We look for a crystal with a band gap of 1.95 eV, within 0.10 eV, among 8 films with (11-20) faces that contain oxygen. Each candidate is calculated separately with PBE, using Quantum ESPRESSO 7.5.

Earlier calculations provide the mean nearest-neighbour distance for every candidate. These values are collected in the following table.

| candidate | crystal structure | film | mean nearest-neighbour distance (Å) |
|---|---|---|---|
| NaTiO2(11-20) | R-3m | 7.5 Å | 2.06 |
| Ti2O(11-20) | CdI2 type | 8.9 Å | 2.05 |
| LaCuSO(11-20) | P-6m2 | 6.0 Å | 2.17 |
| LiTaO3(11-20) | R3c | 10.4 Å | 1.91 |
| LaAuO2(11-20) | R-3m | 5.8 Å | 2.09 |
| ZnBeO2(11-20) | P3m1 | 5.9 Å | 1.65 |
| Al2O3(11-20) | R3m | 9.1 Å | 1.81 |
| ScAlO3(11-20) | R3c | 7.6 Å | 1.89 |

Earlier results for films with (11-20) faces that contain oxygen show that those with a larger mean nearest-neighbour distance mostly have a smaller band gap. This trend guides the choice of the next candidate.

The first candidate is ScAlO3(11-20), and its band gap comes out as 3.73 eV.

The value is above the target. The next candidate therefore has a larger mean nearest-neighbour distance: LaAuO2(11-20), at 2.09 Å, gives 1.99 eV.

This crystal is therefore the one that was looked for, and the search ends here.